**Search over biaxial strain in the (001) plane for a chosen band gap of W2Mo2Se5S3 (Pm)**

Calculations with PBE+D3(BJ) in VASP 6.6.1 are used to find the biaxial strain in the (001) plane at which W2Mo2Se5S3 (Pm) has a band gap of 0.78 eV, within 0.01 eV. The workflow accepts -2.4, -1.2, 0, +1.2 and +2.4 % as settings and no others.

The initial run is made at 0 % and gives 0.74 eV. The value is below the target, and the direction is not yet known. A second run is made at −2.4 %, giving 0.82 eV. From the last two runs, a linear estimate places the target at about −1.2 %. At −1.2 %, the nearest setting available, the result is 0.77 eV. The result matches the target 0.78 eV within the tolerance, so no further runs are needed.